### The density of AlGa3O6 (Cm) as a function of biaxial strain in the (100) plane

The aim was to find the biaxial strain in the (100) plane at which AlGa3O6 (Cm) has a density of 4.967 g/cm³, to within 0.004 g/cm³, using GFN1-xTB calculations in tblite. The available runs are restricted to -2.4, -1.6, -0.8 and 0 %, and intermediate settings were not computed.

The first run, at -1.6 %, gives 5.024 g/cm³.

It is known that stretching a crystal usually lowers its density. As the value so far is too high, the search turned to -0.8 %, where the result was 4.997 g/cm³.

A linear estimate from the last two runs points to about +0.09 %. We used 0 %, as near to this as possible, and found 4.965 g/cm³.

This lies within the tolerance around the target of 4.967 g/cm³, so the search ends after three runs.